# Finding the biaxial strain in the (110) plane that gives HfN (rock salt) a desired volume per atom

At which biaxial strain in the (110) plane does the volume per atom of HfN (rock salt) come to 11.403 Å³, within a tolerance of 0.030 Å³? To answer this, a series of r2SCAN calculations was run in the unnamed plane-wave code. Calculations are available only at -3.6, -2.4, -1.2 and 0 %, so the answer can be given only in terms of these settings.

The first setting tried is 0 %, which gives 11.586 Å³. The present value is too high. Given that stretching a crystal usually gives it more volume, the appropriate step is towards -1.2 %, and the run at that setting returned 11.413 Å³. This lies within the tolerance of the target, and the search therefore ends here.